The search concerns which of 8 crystals that contain gallium has a band gap of 4.01 eV to within 0.05 eV. Candidates are evaluated one by one using r2SCAN50 in VASP 6.6.1. All calculations were carried out on structures previously relaxed with r2SCAN. The mean atomic mass of each candidate, known beforehand, is listed below.

| candidate | structure | mean atomic mass (u) |
|---|---|---|
| Ga4BiP3 | P-43m | 73 |
| Ga3In2P5 | R3m | 59 |
| Ga4SbP3 | P-43m | 62 |
| Ga3In2N5 | R3m | 51 |
| GaP | wurtzite | 50 |
| GaP | zinc blende | 50 |
| Ga4AsP3 | P-43m | 56 |
| ScGa5N6 | P-4m2 | 40 |

Among crystals that contain gallium, a smaller band gap has mostly been found together with a higher mean atomic mass in earlier work. The selection is guided accordingly.

The first candidate, Ga4BiP3, yields a band gap of 2.59 eV. The result lies below the target, and the next candidate is therefore Ga4AsP3, whose mean atomic mass is lower at 56 u. A value of 3.95 eV is obtained. A lower mean atomic mass is sought next because the value is too low, and Ga3In2N5, with a mean atomic mass of 51 u, gives 4.01 eV. This result is within the tolerance, so this crystal was identified as the one sought.